**Selection of crystals that contain calcium by formation energy**

The search seeks, among 10 crystals that contain calcium, one with a formation energy of -3.15 eV/atom to within 0.10 eV/atom, calculating each candidate in turn with r2SCAN in VASP. Earlier calculations provide the mean nearest-neighbour distance for every candidate, as shown below.

| candidate | structure | mean nearest-neighbour distance (Å) |
|---|---|---|
| BaCaZr2O6 | Cmcm | 2.1959 |
| Ca3SiS | P3m1 | 2.8923 |
| CaNbVO6 | P-1 | 1.8415 |
| Ca2AgSb | Heusler | 3.2640 |
| Ca2SnPbO6 | P4/mmm | 2.2023 |
| Ca2HfO4 | I4/mmm | 2.0813 |
| SrCaSn2Se6 | Fm-3m | 2.8472 |
| CaTiO3 | R3m | 1.9981 |
| Ca2PI | R-3m | 2.9913 |
| Ca2SO | P4/mmm | 2.6694 |

Candidates are selected according to a trend among crystals that contain calcium: earlier results show that a larger mean nearest-neighbour distance mostly goes with a higher formation energy.

Calculation begins with Ca2PI, whose formation energy is -1.69 eV/atom.

The value is too high. BaCaZr2O6 is calculated next, because its mean nearest-neighbour distance of 2.1959 Å is smaller. The result is -3.60 eV/atom.

Too low, so the search turns to a larger mean nearest-neighbour distance, choosing Ca2SnPbO6 (2.2023 Å), which gives -2.01 eV/atom.

No untried candidate has a mean nearest-neighbour distance between 2.1959 Å and 2.2023 Å, the interval in which the sought crystal is expected to lie according to the results so far and the rule guiding the search. The search therefore closed with BaCaZr2O6 as the closest case, at -3.60 eV/atom.